## Which of the crystals that contain lutetium reaches a wanted density

Among 12 crystals that contain lutetium, I search for a density of 9.672 g/cm³ within 0.100 g/cm³, using PBE in VASP for one candidate after another.

Below, the candidates are listed with their known mean atomic mass.

| candidate | structure | mean atomic mass (u) |
|---|---|---|
| Ba2LuCu3O6 | P4/mmm | 61 |
| LuYBiAs | R3m | 137 |
| LuInAg2 | Heusler | 126 |
| Lu3ZrN4 | Pm-3m | 84 |
| LuY3O6 | R3 | 54 |
| LuTaN2F2 | P-4m2 | 70 |
| Lu2GaInO6 | P-3m1 | 63 |
| LuYRu6C4 | P6/mmm | 77 |
| LuNbO4 | Pmc2_1 | 55 |
| Lu2InNi2 | P4/mbm | 116 |
| BaCaLuAsO6 | P4_2/mmc | 52 |
| Lu4ZrSe4O4 | C2/m | 90 |

I chose candidates with this in mind: among crystals that contain lutetium, earlier results show that the density is mostly higher where the mean atomic mass is higher.

My first calculation is for LuYRu6C4 and gives 10.123 g/cm³. To bring the value down, I pick LuTaN2F2, with a lower mean atomic mass (70 u), and get 9.633 g/cm³. It matches the target of 9.672 g/cm³, so the search ends with this crystal.